**Selecting a crystal from crystals of two elements by its density**

The task is to find, among 9 crystals of two elements, a crystal with a density of 3.737 g/cm³ to within 0.400 g/cm³. Each candidate is calculated in turn with r2SCAN in the unnamed code.

The following table collects the mean atomic mass, which is known in advance for all candidates.

```
candidate,mean atomic mass (u)
MgH2 (Pa-3),8.77
Si2Sn (I4_1/amd),58.29
V7Ni (I4/mmm),51.91
SnO2 (Pbcn),50.24
Ni2W (Cmcm),100.41
AlAg (P3m1),67.43
TcO3 (ReO3 type),36.25
Li2In (Cmcm),42.90
W5Ge3 (P6_3/mcm),142.14
```

Previous results for crystals of two elements suggest that their density mostly rises with the mean atomic mass, being higher where the mean atomic mass is higher. This relation guided which candidates were tried.

1. The first candidate is AlAg, whose density comes out as 6.762 g/cm³.
2. To bring the result down, we choose a crystal with a lower mean atomic mass, Li2In at 42.90 u, which gives 3.832 g/cm³.

The search thus ends with this crystal as the one that was sought.